**Finding the biaxial strain in the (0001) plane that gives MgAl2SiO6 (P-3m1) the wanted minimum direct gap**

This page tracks a search: what biaxial strain in the (0001) plane brings the minimum direct gap of MgAl2SiO6 (P-3m1) to 1.10 eV, to within 0.08 eV? The calculations use PBE+D3(BJ) in ABINIT. The workflow accepts only -3, -1.5, 0, +1.5 and +3 % as settings, so the answer has to come from this list.

At 0 %, the first calculation yields 1.46 eV. The value is too high. With only one run we cannot tell the direction, so a second run at -1.5 % follows and gives 1.91 eV. A straight line through the last two points meets the target at roughly +1.2 %. At +1.5 %, the nearest setting, we get 1.06 eV. With this result inside the tolerance, the search is complete.